**Tuning the density of MnCoNi6 (P4/mmm) by share of Ni replaced by Fe**

This search looks for the share of Ni replaced by Fe that brings the density of MnCoNi6 (P4/mmm) to 8.668 g/cm³. A deviation of up to 0.020 g/cm³ is accepted. All runs use PBE in the unnamed plane-wave code. Calculations could be carried out at 0, 16.7, 50 and 83.3 % and at no other settings.

We begin at 83.3 %. The result is 8.167 g/cm³. Since the first setting lies at one end of the range, a result that is too low leaves only one side open. The search moves to 50 %. This run gives 8.278 g/cm³.

Moving further in the same direction, we run at 0 %. It returns 8.656 g/cm³. The result is within the tolerance. No further runs are needed.